## Finding a crystal with a chosen maximum instantaneous d-shell moment among crystals that contain oxygen

Here we have 11 crystals that contain oxygen, and we look for one with a maximum instantaneous d-shell moment of 3.045 μB, within 0.100 μB. The maximum instantaneous d-shell moment is calculated for one candidate at a time with PBEsol+DMFT in w2dynamics 1.1.5 on the bands of Quantum ESPRESSO 7.5. The crystal structures themselves come from an earlier relaxation with r2SCAN, a separate method. DMFT describes the paramagnet at 600 K.

The table below lists the maximum lasting d-shell moment for each candidate, taken from earlier calculations.

\begin{tabular}{lrr}
\hline
candidate & structure & max. lasting moment of a d shell (μB) \\
\hline
CrBiO3 & R3c & 2.9 \\
Mn3MoO6 & R-3 & 4.8 \\
IrRuO4 & I4\_1md & 0.3 \\
NiMoO3 & R-3 & 1.7 \\
Sr2Cu3O5 & Cmmm & 0.3 \\
Mn2AlAgO4 & I-42m & 4.8 \\
Ba3TiTa2O9 & P-3m1 & 0.4 \\
NiCuO2 & R-3m & 1.4 \\
ZrTiO2 & P321 & 0.0 \\
Ti3NO2 & P-3m1 & 0.4 \\
Ti4C3O & Cmmm & 0.1 \\
\hline
\end{tabular}

For crystals that contain oxygen, a larger maximum lasting d-shell moment mostly goes with a larger maximum instantaneous d-shell moment, as earlier results show. That helps us decide which candidate to try.

For Mn2AlAgO4, the first one we try, the maximum instantaneous d-shell moment is 4.837 μB. Since the result is too high, the next candidate should have a smaller maximum lasting d-shell moment. We take CrBiO3 (2.9 μB) and get 3.040 μB. We have found our crystal, so the search is finished.